Which of 12 films that contain iron has a net spin moment per atom of 1.39 μB, within 0.05 μB? The net spin moment per atom is calculated for one candidate at a time with PBEsol in GPAW. Earlier calculations give the density of states near the Fermi level of each candidate:

```
candidate          crystal structure                    film  DOS within 0.2 eV of the Fermi level (states/eV per atom)
FeRh(0001)                         –  9 Å, Fe at the surface                                                      1.579
Fe3NiP2(100)                  Pmn2_1                   3.5 Å                                                      0.882
FeNiB2(010)                     Amm2                   4.3 Å                                                      0.757
FeCo2Ni3(100)                   C2/m                   8.0 Å                                                      1.125
SrFePdGe2(100)                 I-4m2                   8.5 Å                                                      0.637
FeTe2(010)                      Pnnm                  12.3 Å                                                      0.745
CrFeB2(010)                   Pmc2_1                  12.2 Å                                                      0.710
FeSiGe(010)                     Ima2                   5.7 Å                                                      0.587
Fe3Ni5Pd2B10(010)                  –  7 Å, Pd at the surface                                                      0.439
FeNi2Pt(110)                    Pmmm                   8.4 Å                                                      1.083
FeP(100)                        Pnma                  10.2 Å                                                      0.731
FeCo(010)                     P2_1/m                   5.9 Å                                                      0.947
```

Among films that contain iron, a higher density of states near the Fermi level has mostly gone with a larger net spin moment per atom in earlier results, and the search uses this.

For FeTe2(010), calculated first, the result is 0.25 μB. Since the value falls short of the target, FeCo2Ni3(100) follows, with a higher density of states near the Fermi level of 1.125 states/eV per atom. It yields 1.37 μB. Its value matches the target of 1.39 μB within the tolerance, so this is the crystal the search looked for.